### Tuning the band gap of WMoTe2S2 (single layer) by share of S replaced by Se

To pin down the share of S replaced by Se at which WMoTe2S2 (single layer) had a band gap of 1.099 eV, within 0.010 eV, a series of revPBE runs was made in GPAW. Before these calculations, the crystal structures had been relaxed with r2SCAN. Only a fixed set of settings was available for the simulations: 0, 25, 50, 75 and 100 %.

The search began at 25 %, which gave 1.044 eV. The first value was too low. Without knowing which way to move, we ran a second calculation at 75 %, which gave 1.216 eV. According to a linear estimate from the last two points, the target lay at about 41 %. The run at 50 %, the nearest setting, gave 1.105 eV. The value was within the tolerance of the target, which ended the search after three runs.